**Adjustment of biaxial strain in the (001) plane to set the Fermi velocity of Nb2SiC (P4/mmm)**

Target: a Fermi velocity of 5.95 ×10⁵ m/s for Nb2SiC (P4/mmm), to within 0.02 ×10⁵ m/s. Variable: biaxial strain in the (001) plane. Calculations: PBEsol, SIESTA. Calculations are available only at -2, -1, 0, +1 and +2 %.

The search begins at 0 % with a result of 5.77 ×10⁵ m/s. This is too low. The direction of the dependence is not yet known, so a second run is made at -2 %. It gives 5.96 ×10⁵ m/s. This is within the tolerance of the target, and the search ends. Interpolation between the runs puts the exact value of 5.95 ×10⁵ m/s at about -1.89 %.